### A formation energy to order: picking from crystals of space group C2/m

Among 12 crystals of space group C2/m, we look for one whose formation energy is -1.0240 eV/atom, give or take 0.1000 eV/atom, using MACE-MPA-0 in MACE 0.3.16 to calculate one candidate after another.

The following table lists the mean nearest-neighbour distance of the candidates, known from earlier calculations.

<table>
<tr><th>candidate</th><th>mean nearest-neighbour distance (Å)</th></tr>
<tr><td>Mg3ZnSe4</td><td>2.7176</td></tr>
<tr><td>ZrSiGe2O8</td><td>1.8646</td></tr>
<tr><td>NaSb2</td><td>2.9754</td></tr>
<tr><td>KLaC2O6</td><td>1.5708</td></tr>
<tr><td>Ta6WGe7</td><td>2.6243</td></tr>
<tr><td>Fe3CoNi8</td><td>2.4973</td></tr>
<tr><td>NbW2Si6</td><td>2.6234</td></tr>
<tr><td>Al4Ag3</td><td>2.7144</td></tr>
<tr><td>LiPbIO</td><td>2.1957</td></tr>
<tr><td>ZrHf4O10</td><td>2.1911</td></tr>
<tr><td>Na5In3O4</td><td>2.2902</td></tr>
<tr><td>KZr2BiO6</td><td>2.1220</td></tr>
</table>

Within crystals of space group C2/m, earlier results link a larger mean nearest-neighbour distance to a higher formation energy in most cases. That link steers the choice.

1. The search starts with NaSb2, whose formation energy turns out to be -0.1721 eV/atom.
2. The result lies above the target. We move to a crystal with a smaller mean nearest-neighbour distance, Al4Ag3 (2.7144 Å), and get -0.0522 eV/atom.
3. The value for Al4Ag3 moves the wrong way, showing that more than mean nearest-neighbour distance matters. The search carries on. Since the result is too high, the search turns to Na5In3O4, whose mean nearest-neighbour distance is smaller at 2.2902 Å. Its result is -0.9736 eV/atom.

This crystal meets the target, and the search stops here.